# The density of states near the Fermi level across crystals of space group P3m1: a search for a set value

The task is to find which of 11 crystals of space group P3m1 has a density of states near the Fermi level of 0.15 states/eV per atom, within 0.02 states/eV per atom. The density of states near the Fermi level is calculated for one candidate at a time with rev-vdW-DF2 in Quantum ESPRESSO 7.5.

The table below gives the known mean atomic mass of every candidate.

```
candidate,mean atomic mass (u)
CoSO,35.66
CdGe2SnO5,50.71
GePbTeC,104.86
PtWSnTe6,140.36
Si3Sn2Pb2C3,77.21
Al2InBN4,29.45
YAl2BN4,26.21
ZrMoTe2SeS,92.23
Ta2Ge2SnC,106.31
Si4Ge2SnC3,41.23
ZrMoTeSe3,91.95
```

For crystals of space group P3m1, earlier results indicate that the density of states near the Fermi level is mostly higher where the mean atomic mass is higher. This trend is used to select the next candidate.

1. For the first candidate, Si4Ge2SnC3, the density of states near the Fermi level comes out as 0.22 states/eV per atom.
2. As the result lies above the target, Al2InBN4 is chosen next for its lower mean atomic mass of 29.45 u. It yields 0.14 states/eV per atom.

This meets the target within the tolerance, and the crystal sought is thus identified.